Calculations with MEAM in LAMMPS 22 Jul 2025 are used to search 14 crystals of space group P4/mmm that contain nickel for one whose density comes to 8.13 g/cm³, allowing a deviation of 0.10 g/cm³, with one candidate calculated at a time.

Already known for each candidate is the mean atomic mass, which the following table lists.

\begin{tabular}{lr}
\hline
candidate & mean atomic mass (u) \\
\hline
CrFe2CoNi8 & 58 \\
CoNi & 59 \\
NiCu5 & 63 \\
Al5CoNi4 & 43 \\
MnFe2Ni2 & 57 \\
MnNi & 57 \\
Fe2CoNi & 57 \\
Fe3CoNi2 & 57 \\
Mn4Co3Ni & 57 \\
AlNi & 43 \\
MnFe5CoNi & 56 \\
Al2CoNi & 43 \\
FeCoNi6 & 58 \\
NiCu & 61 \\
\hline
\end{tabular}

Earlier results for crystals of space group P4/mmm that contain nickel show that those with a higher mean atomic mass mostly have a higher density, and this trend guides the choice of candidates. The first crystal calculated is FeCoNi6, which gives 8.72 g/cm³. With the value too high, the next choice is MnFe5CoNi, which has a lower mean atomic mass of 56 u and gives 7.99 g/cm³. The result lies below the target, so the next candidate should have a higher mean atomic mass. This is MnFe2Ni2, whose mean atomic mass is 57 u, and it yields 8.09 g/cm³. This is accordingly the crystal that the search set out to find.